This search looks for the pressure at which YSc3InN5 (Imm2) reaches a mean nearest-neighbour distance of 2.20 Å, within 0.01 Å. I ran the calculations with PBEsol in Quantum ESPRESSO. In this setup, runs are possible only at 0, 5, 10 and 15 GPa.

I began with a run at 0 GPa, which gave 2.25 Å. So far the result is too high. It is known that pressure usually brings the atoms closer together. On that basis I continued with 5 GPa, which gave 2.23 Å.

The last step went the right way but not far enough, so I ran 10 GPa next. It gave 2.22 Å. That moved toward the target but fell short. Going further, to 15 GPa, gave 2.20 Å. The result lies within the tolerance of the target, so no further runs are needed.